**Search of crystals of two elements for a given density of states near the Fermi level**

Target: a density of states near the Fermi level of 0.30 states/eV per atom within 0.01 states/eV per atom, among 11 crystals of two elements. Each candidate is calculated in turn with PBEsol+D3(BJ) in Quantum ESPRESSO. The crystal structures were relaxed beforehand with r2SCAN.

The table gives the mean atomic mass, already known, for every candidate.

```
candidate  structure  mean atomic mass (u)
Ba2N            R-3m                    96
AuSn          P4/mmm                   158
Al2Cu         I4/mcm                    39
Sr2N            R-3m                    63
Al2Cu         I4/mmm                    39
Ca2N            R-3m                    31
LaI        NiAs type                   133
InAg          P4/mmm                   111
SiC        NiAs type                    20
SrSi2       I4_1/amd                    48
CuSn       NiAs type                    91
```

For crystals of two elements, earlier results link a higher mean atomic mass mostly to a higher density of states near the Fermi level. The search uses this to choose candidates. Starting with SiC gives 0.11 states/eV per atom. Too low, hence a higher mean atomic mass. Ba2N, at 96 u, gives 0.64 states/eV per atom. A straight line through the last two points calls for a mean atomic mass of about 47 u. SrSi2, whose mean atomic mass is 48 u, comes nearest and gives 0.30 states/eV per atom. This crystal meets the target 0.30 states/eV per atom within the tolerance and ends the search after three runs.